## Which strain along [001] under uniaxial stress gives BaSrZr2O6 (Amm2) the volume per atom we want

So for BaSrZr2O6 (Amm2), we're looking for the strain along [001] under uniaxial stress where the volume per atom comes out at 15.106 Å³, within 0.007 Å³. The runs are SevenNet-l3i5, done in SevenNet. Runs are possible at -0.5, 0, +0.5 and +1 %. That's the full list.

At 0 %, the result is 15.125 Å³. That's our starting point.

The last value was too high. We know stretching a crystal usually gives it more volume. That tells us the side to search. -0.5 % is next, and it gives 15.089 Å³.

Between -0.5 % and 0 % there is nothing else to try. The target 15.106 Å³ lies between them, yet both results miss the tolerance. We report -0.5 %, with 15.089 Å³, as the closest. A straight line between the two suggests -0.26 %.